## Screening crystals of space group R-3m that contain sulfur for minimum direct gap

Which of 12 crystals of space group R-3m that contain sulfur has a minimum direct gap of 0.808 eV, within 0.100 eV? Candidates are calculated one after another with HSE06 in VASP. Relaxed structures served as input, obtained beforehand with PBE. Below, the candidates appear with their mean atomic mass, which is known in advance.

| candidate | mean atomic mass (u) |
|---|---|
| ZnPbS2 | 84.2 |
| CdPbS2 | 95.9 |
| RbYS2 | 59.6 |
| PbSnS2 | 97.5 |
| Pb4SeS3 | 125.5 |
| YTlS2 | 89.4 |
| Pb5Se3S2 | 133.7 |
| NaYS2 | 44.0 |
| Ti3PtS8 | 49.6 |
| InCo3SnS2 | 67.8 |
| YAgS2 | 65.2 |
| PtSn3S8 | 67.3 |

Earlier results for crystals of space group R-3m that contain sulfur show that those with a higher mean atomic mass mostly have a smaller minimum direct gap. This guides the choice among the candidates.

The search opens with PtSn3S8, whose minimum direct gap comes out as 1.941 eV. Since the result exceeds the target, YTlS2 follows, its mean atomic mass being higher at 89.4 u. The result is 3.288 eV. The rule of thumb fails for YTlS2, whose result moved away from the target. The search continues with this in mind, as mean atomic mass is not all that matters. With the result too high, Pb5Se3S2 is chosen for its higher mean atomic mass of 133.7 u. It returns 0.901 eV. The search ends here, since this crystal meets the target of 0.808 eV.